At which pressure does SiS2 (Ibam) attain a band gap of 3.409 eV, within 0.030 eV? The question was addressed by a series of HSE06 calculations in Quantum ESPRESSO. Prior to these calculations, the structures had been relaxed using PBE+D3(BJ). Of all conceivable settings, runs are possible only at 0, 2, 4 and 8 GPa.

The first setting tested was 0 GPa, giving 3.714 eV.

A value that was too high was obtained with the first run, which used an extreme setting. Settings on one side only are left to be tried. 4 GPa was run next and yielded 3.232 eV.

From a straight line through the last two points, the target is expected at approximately 2.5 GPa, so the nearest available setting, 2 GPa, was used next, giving 3.389 eV.

With this result inside the tolerance, the search was concluded after three runs.